The lattice parameter a of RbPbI2Br (Pmmm) as a function of pressure

We look for the pressure that brings the lattice parameter a of RbPbI2Br (Pmmm) to 4.3503 Å, to within 0.0300 Å, calculating with r2SCAN in VASP. Calculations were possible only at 0, 1.5, 3 and 6 GPa.

At 0 GPa, the first calculation gives 4.5685 Å. The value so far is too high. Since pressure usually shortens the lattice parameters, the next setting should lie on the side that corrects this, so we try 3 GPa, which gives 4.2093 Å.

A straight line through the last two runs reaches the target at about 1.8 GPa. The nearest available setting is 1.5 GPa, which gives 4.3630 Å. With this result inside the tolerance, we can stop the search.